### Target surface energy within films with (10-10) faces

The question is which of 10 films with (10-10) faces has a surface energy of 0.4 J/m², within 0.1 J/m². The surface energy is calculated for one candidate at a time with PET-MAD-S 1.6 in UPET.

The following table shows the mean nearest-neighbour distance for each candidate. The values come from earlier calculations.

```
candidate          crystal structure    film  mean nearest-neighbour distance (Å)
SrCaMg4(10-10)                P6_3mc  11.0 Å                                 3.28
HfTiN2(10-10)                  P-3m1   6.2 Å                                 2.03
PbSnS2(10-10)                   R-3m   4.8 Å                                 2.62
Ag(10-10)                        hcp  12.4 Å                                 2.86
AlP(10-10)                  wurtzite  10.0 Å                                 2.32
RbZnBr3(10-10)              P6_3/mmc   6.4 Å                                 2.77
MgSe(10-10)                 wurtzite  14.6 Å                                 2.53
Al6As5P(10-10)                  P31m   6.0 Å                                 2.41
Ba4CdHgSn2(10-10)               R-3m   3.5 Å                                 3.36
NbVC2(10-10)                    R-3m   5.3 Å                                 1.96
```

Earlier results for films with (10-10) faces show a trend. Those with a larger mean nearest-neighbour distance mostly have a lower surface energy. This guides the choice of candidate. The search starts with HfTiN2(10-10). The result is 2.8 J/m². The target is lower. Hence Ag(10-10) is tried, whose mean nearest-neighbour distance is larger at 2.86 Å. Its value is 1.0 J/m². If the last two results are joined by a straight line, the target corresponds to a mean nearest-neighbour distance of roughly 3.14 Å. Among those not yet calculated, SrCaMg4(10-10) (3.28 Å) is nearest, and the result is 0.6 J/m². The value is too high. The search moves to a larger mean nearest-neighbour distance. For Ba4CdHgSn2(10-10), with 3.36 Å, the result is 0.5 J/m². With this result the search is complete after four runs. This crystal is the answer.